**Target longitudinal speed of sound for MgBi2O6 (P4_2/mnm): search over the share of Bi replaced by Sb**

For MgBi2O6 (P4_2/mnm), the share of Bi replaced by Sb is to be found at which the longitudinal speed of sound comes to 6.6 km/s, with a tolerance of 0.1 km/s. The runs are done with PBEsol in the unnamed code. Only the settings 25, 50, 75 and 100 % can be used for the runs.

The search is started at 50 %, where 6.0 km/s results. The result is too low, and the direction cannot be told from a single run. At 75 %, 6.6 km/s is then found. The target of 6.6 km/s is reached within the tolerance. No further settings were tried.